To establish the pressure that gives Hf3Nb3C4 (P3m1) a lattice parameter a of 3.2036 Å, within 0.0020 Å, a series of MACE-MPA-0 calculations is run in MACE 0.3.16. Calculations are available only at 0, 2.5, 5 and 7.5 GPa.

The first run, at 0 GPa, gives 3.2284 Å. The value obtained so far is too high. Since pressure usually shortens the lattice parameters, the next setting is 5 GPa, which gives 3.2024 Å. This lies within the tolerance, and no further runs are required.